One candidate at a time, PET-MAD-S 1.6 calculations in UPET are used to find which of 8 crystals of space group P6_3/mmc reaches a basal-plane lattice thermal conductivity at 300 K of 19.55 W/(m K), to within 1.00 W/(m K). For every candidate the mean atomic mass is known beforehand. It is given below.

| candidate | mean atomic mass (u) |
|---|---|
| ScAgO2 | 46 |
| CuScO2 | 35 |
| GaAgO2 | 52 |
| LiNbS2 | 41 |
| NaNbSe2 | 68 |
| ScN | 29 |
| Si | 28 |
| ScAuO2 | 68 |

In earlier results for crystals of space group P6_3/mmc, the basal-plane lattice thermal conductivity at 300 K is mostly lower where the mean atomic mass is higher. This was taken as a guide for the search among crystals of space group P6_3/mmc.

The search begins with ScN, which gives 46.04 W/(m K).

Since the result is too high, LiNbS2 follows, its mean atomic mass being higher at 41 u. It gives 21.80 W/(m K).

A straight line through the last two results puts the target at a mean atomic mass of about 42 u. Of those left, ScAgO2 comes nearest (46 u) and gives 20.10 W/(m K).

This crystal is the one sought, and the search ends here.